Crystals of two elements: selection by phonon-limited resistivity at 300 K

Among 10 crystals of two elements, a crystal with a phonon-limited resistivity at 300 K of 2.3 μΩ cm ± 0.4 μΩ cm is sought. Candidates are calculated one by one with r2SCAN in the unnamed code.

The Fermi velocity of each candidate, known from earlier calculations, is listed below.

| candidate | structure | mean Fermi velocity (×10⁵ m/s) |
|---|---|---|
| RhRu2 | CdI2 type | 5.606 |
| Pd3Pt | I4/mmm | 2.655 |
| AlCu3 | I4/mmm | 10.023 |
| LuIn3 | Cu3Au type | 8.307 |
| Cu3Pd | I4/mmm | 8.347 |
| TiN | rock salt | 7.320 |
| TaMo2 | I4/mmm | 8.148 |
| Cu2Pd | I4/mmm | 9.144 |
| Cu3Sn | I4/mmm | 10.340 |
| ZrB | rock salt | 6.843 |

Among crystals of two elements, a higher Fermi velocity mostly goes with a lower phonon-limited resistivity at 300 K, according to earlier results. The choice of the next candidate follows this trend.

1. Run 1: RhRu2, phonon-limited resistivity at 300 K 9.2 μΩ cm.
2. Since the result exceeds the target, the search turns to Cu3Pd, whose Fermi velocity is higher, at 8.347 ×10⁵ m/s. Its result is 2.2 μΩ cm.

This crystal satisfies the tolerance for the target value 2.3 μΩ cm, which ends the search after two runs.